### Finding the share of O replaced by N at which Sr3Ti2O7 (I4/mmm) reaches a target gap between filled and empty levels

The aim of this numerical experiment is to find the share of O replaced by N at which the gap between filled and empty levels of Sr3Ti2O7 (I4/mmm) reaches 0.01 eV, within 0.10 eV, using LAK calculations in VASP 6.6.1. Only the settings 0, 3.57, 7.14 and 14.29 % are admissible in the runs, which means that the search proceeds over these values alone.

We begin at 0 %, where the calculation yields 2.50 eV. The extreme setting used in the first run produced a value that was too high, which leaves only one side of the range open. The run with 7.14 % follows and gives 0.60 eV. Since the previous step was in the right direction but too short, we proceed to 14.29 %, where the result is 0.00 eV. The target of 0.01 eV is thus met within the tolerance, which concludes the search.

All calculations made in the course of this search appear in the table below, in the order in which they were run.

| share replaced (%) | gap between filled and empty levels (eV) |
|---|---|
| 0 | 2.50 |
| 7.14 | 0.60 |
| 14.29 | 0.00 |